# Finding a chosen effective hole mass among crystals that contain germanium

The target is an effective hole mass of 0.217 mₑ, within 0.050 mₑ. There are 15 crystals that contain germanium to choose from. Candidates are calculated one by one, using AM05 in VASP. The crystal structures were relaxed beforehand with PBEsol. For each candidate, the band gap has already been calculated. The values are collected below.

| candidate | structure | band gap (eV) |
|---|---|---|
| Si4GeC5 | I-4 | 1.4 |
| Si5GeN8 | Cc | 4.2 |
| SiGeSn2O8 | P-1 | 1.6 |
| Mg3SiGe2P3N3 | P31m | 1.5 |
| HfPtGe | half-Heusler | 1.2 |
| Si8GeSn | P1 | 0.5 |
| Si5GeN8 | Pm | 4.0 |
| Si4Ge3SnC8 | R3m | 1.2 |
| Mg2Ge2N3Cl3 | R3 | 1.9 |
| Ge3Te2S | Cm | 0.4 |
| Mg2ZnGeO4 | P4mm | 0.7 |
| SiGeSn2O6 | R3 | 2.1 |
| Si4GeSn3C8 | R3m | 0.9 |
| Cs2Ge2BrCl5 | Cmmm | 0.5 |
| SiGe2SnO8 | P-1 | 1.9 |

Among crystals that contain germanium, a larger band gap mostly goes with a larger effective hole mass. Earlier results show this. We use it to pick the next candidate. The first calculation is for Si4Ge3SnC8. It gives an effective hole mass of 0.446 mₑ. Too high. The next candidate needs a smaller band gap. That is Mg2ZnGeO4, at 0.7 eV. Its result is 1.479 mₑ. This step went the wrong way. Mg2ZnGeO4 was chosen for its band gap, but the result moved away. The band gap alone does not decide. The search continues. Result above target. Next candidate Ge3Te2S, whose band gap of 0.4 eV is smaller. It gives 0.070 mₑ. The value is too low. The next crystal, Si8GeSn, has a larger band gap: 0.5 eV. It gives 0.196 mₑ. The value lies within the tolerance. The crystal we wanted has been found.